The aim is to find the thickness of a film with (10-10) faces at which Zr2AlN (P6_3/mmc) has a surface energy of 2.409 J/m², within 0.003 J/m². The surface energy is calculated with PBEsol in GPAW. The available settings are limited to 5.6, 8.4, 11.2 and 14 Å.

We start at 5.6 Å, which gives 2.187 J/m².

The first run sat at the limit of the available settings and fell short of the target. The next run, with 11.2 Å, gives 2.411 J/m². The target value 2.409 J/m² is reached within the tolerance, which ends the search.